## Biaxial strain in its plane needed for Sn2Pb2I7Br (single layer) to reach a target mean nearest-neighbour distance

Calculations with PBEsol in CP2K were run to find the biaxial strain in its plane that brought the mean nearest-neighbour distance of Sn2Pb2I7Br (single layer) to 3.158 Å within 0.001 Å. Runs were possible only at 0, +1, +2 and +4 %.

Run one was done at 0 % and gave 3.152 Å. It was known that stretching a crystal usually moves its atoms apart. As the current value was too low, the search moved to +1 %, which gave 3.158 Å. This was within the tolerance, and the search ended after two runs.